### Solution: a crystal among crystals of space group P4/nmm with a set density

Problem: find a crystal among 13 crystals of space group P4/nmm with a density of 7.9 g/cm³, within 0.4 g/cm³. Method: calculate the density with PBE in VASP, candidate by candidate.

Below, each candidate is listed with its mean atomic mass, which is known beforehand.

```
candidate  mean atomic mass (u)
Sn3Se2                   102.81
TiH5                       8.82
ZrTaN                     95.39
InSb                     118.29
BiClO                     86.81
WGe                      128.24
LaAgS2                    77.72
TaPtCl                   137.16
ZrMo2C2                   61.43
Al4Ni                     33.32
PdSiC                     48.84
Ag3BiAs                  121.50
ScSi5                     30.90
```

Earlier results for crystals of space group P4/nmm show that those with a higher mean atomic mass mostly have a higher density. This guides the choice.

First, LaAgS2 is calculated. The result is 5.4 g/cm³. Since the value is too low, we choose Sn3Se2, whose mean atomic mass is higher, at 102.81 u. Its result is 6.3 g/cm³. The result is below the target. We therefore turn to a crystal with a higher mean atomic mass, namely Ag3BiAs (121.50 u), and obtain 7.5 g/cm³. The search is therefore complete after three runs, and this crystal is the answer.